# Which of the crystals that contain carbon has the net spin moment per atom we want?

I look among 10 crystals that contain carbon for one with a net spin moment per atom of 0.575 μB, within 0.030 μB. Each candidate is calculated separately with r2SCAN in the unnamed plane-wave code. The crystal structures come from an earlier relaxation with PBEsol.

The table below lists the density of states near the Fermi level of each candidate, taken from earlier calculations.

| candidate | structure | DOS within 0.2 eV of the Fermi level (states/eV per atom) |
|---|---|---|
| Fe3C2F | P-4m2 | 0.64 |
| TaV2CrC4 | C2/m | 0.32 |
| TiCrCN | R3m | 0.40 |
| Al2Co6C | P4/mmm | 0.61 |
| Ta2Cr3CN4 | Amm2 | 0.31 |
| VSi4C5 | Imm2 | 0.22 |
| MnCoSeC | Pmn2_1 | 0.38 |
| Al2Fe6C | P4/mmm | 0.62 |
| MnCoTeC | Pmn2_1 | 0.43 |
| VTl2CS | P-6m2 | 0.17 |

Among crystals that contain carbon, earlier results show that a higher density of states near the Fermi level mostly comes with a larger net spin moment per atom. So I use the density of states near the Fermi level to decide which candidate to try.

1. Starting with VSi4C5, I find 0.100 μB.
2. The result is below the target. I therefore choose MnCoTeC, with a higher density of states near the Fermi level of 0.43 states/eV per atom, and get 0.627 μB.
3. From a linear estimate through the last two results, I expect the target near a density of states near the Fermi level of 0.41 states/eV per atom. The closest remaining candidate is TiCrCN, at 0.40 states/eV per atom. It yields 0.595 μB.

So this crystal is the one I wanted, and I stop here.